Which of 12 crystals with the Heusler structure that contain palladium has a mean nearest-neighbour distance of 2.8021 Å, to within 0.0100 Å? To answer this, the mean nearest-neighbour distance is calculated with PBEsol in Quantum ESPRESSO 7.5 for one candidate at a time. The table below gives the mean atomic mass of every candidate, which is known in advance.

| candidate | mean atomic mass (u) |
|---|---|
| ScGaPd2 | 81.88 |
| ZrAlPd2 | 82.76 |
| LiGa2Pd | 63.20 |
| MnGaPd2 | 84.38 |
| LiPd2Ge | 73.10 |
| Al2CdPd | 68.20 |
| TlAuPd2 | 153.55 |
| LiPd2Sn | 84.62 |
| TiZn2Pd | 71.26 |
| LiPd2Si | 61.97 |
| Co2PdGe | 74.23 |
| ScInPd2 | 93.15 |

The choice is guided by a trend in earlier results for crystals with the Heusler structure that contain palladium: those with a higher mean atomic mass mostly show a larger mean nearest-neighbour distance.

The search begins with LiPd2Ge, whose mean nearest-neighbour distance is calculated to be 2.5924 Å. Being too low, this value points to a crystal with a higher mean atomic mass. TlAuPd2, with 153.55 u, is calculated next and gives 2.7940 Å. The result matches the target of 2.8021 Å, so this crystal is the one sought.